Using PET-OMat-S in UPET, I look for the share of Pt replaced by Pd at which PtS (P4_2/mmc) reaches a Young's modulus of 57.29 GPa, within 2.00 GPa. Runs are available at 0, 25, 50, 75 and 100 % and at no other settings.

I start at 50 % and obtain 75.13 GPa. This is too high. A single run does not tell me the direction, so I add a run at 0 % and get 92.70 GPa.

Wrong direction. I switch to 75 % on the other side and get 66.08 GPa. Drawing a straight line through the last two results puts the target near 100 %. At 100 %, the nearest setting, I obtain 57.02 GPa. This result lies within the tolerance of the target, and I stop after four runs.

Below are the runs described above, listed from first to last.

```
share replaced (%)  Young's modulus (GPa)
50                                  75.13
0                                   92.70
75                                  66.08
100                                 57.02
```